**Locating the biaxial strain in the (10-10) plane at which Ba4PdO6 (R-3c) attains a given mean nearest-neighbour distance**

The aim of this series is to determine at which biaxial strain in the (10-10) plane the mean nearest-neighbour distance of Ba4PdO6 (R-3c) reaches 2.343 Å, within 0.001 Å. Calculations with LAK in VASP are used to answer this. Only the settings 0, +0.8, +1.6 and +2.4 % are open to calculation in the present work.

The initial run was made at +2.4 % and produced 2.356 Å. It is established that stretching a crystal usually moves its atoms apart. Given that the value so far is too high, the next setting to examine is +1.6 %, and its result is 2.353 Å. The last step went in the right direction but not far enough, so the next run was made further on, at 0 %. It gave 2.343 Å. The search is therefore complete, having required three runs in total.